### Determination of the biaxial strain in the (0001) plane that yields a prescribed volume per atom in GaBSbAs (R3m)

Calculations with MACE-MPA-0 in MACE are used to find the biaxial strain in the (0001) plane for which GaBSbAs (R3m) attains a volume per atom of 21.20 Å³, to within 0.04 Å³. The settings considered here are restricted to 0, +0.8, +1.6 and +2.4 %.

At +1.6 %, a value of 21.44 Å³ is obtained. It is known that stretching a crystal usually gives it more volume. With the current value too high, the calculation was therefore repeated at 0 %, which yielded 20.97 Å³. From a straight line through the two most recent results, the target is expected at about +0.78 %. The run is made at +0.8 %, the nearest available setting, and gives 21.20 Å³. With this value, the target of 21.20 Å³ is met within the tolerance, so the search was ended after three runs.